A screen of crystals of four elements for a given transverse speed of sound

The task is to find a crystal with a transverse speed of sound of 2.76 km/s, within 0.10 km/s. There are 10 crystals of four elements to choose from. We calculate them one by one with PET-MAD-S 1.6 in UPET.

The table shows the mean nearest-neighbour distance for each candidate. These values come from earlier calculations.

| candidate | structure | mean nearest-neighbour distance (Å) |
|---|---|---|
| Sn6Te3Se2S | C2/m | 3.037 |
| ScAl2InN4 | P3m1 | 1.962 |
| Nb2W2CN | P4mm | 2.148 |
| Mg2Zn3SeS4 | I-4m2 | 2.389 |
| NbVCN | P-6m2 | 2.040 |
| ZrHfTi2N4 | Pmm2 | 2.185 |
| CsNaGeBr6 | F-43m | 2.697 |
| CdAg2SiSe4 | I-4 | 2.431 |
| Hf2NbWO8 | P1 | 2.052 |
| Al3Ga2InP6 | P31m | 2.380 |

For crystals of four elements, earlier results link mean nearest-neighbour distance and transverse speed of sound. Where the mean nearest-neighbour distance is larger, the transverse speed of sound is mostly lower. This helps us pick candidates.

1. The first candidate is CdAg2SiSe4. Its transverse speed of sound comes out as 1.50 km/s.
2. This lies below the target. So we move to a smaller mean nearest-neighbour distance. Hf2NbWO8 has 2.052 Å and gives 2.98 km/s.
3. A linear estimate through the two most recent results gives a mean nearest-neighbour distance of about 2.108 Å. Of the candidates still available, Nb2W2CN lies nearest at 2.148 Å, and its result is 3.30 km/s.
4. Against the rule of thumb, Nb2W2CN takes us away from the target. The mean nearest-neighbour distance is not the only factor. The search continues. Being too high, the value points to a larger mean nearest-neighbour distance. Accordingly, Al3Ga2InP6 (2.380 Å) is calculated next, giving 3.64 km/s.
5. The result for Al3Ga2InP6 moved away from the target, against the rule of thumb. So the mean nearest-neighbour distance is not all that counts. We continue the search. With the value above the target, Mg2Zn3SeS4 is tried next for its larger mean nearest-neighbour distance of 2.389 Å. The result is 2.76 km/s.

It is within the tolerance, so the search ends with this crystal.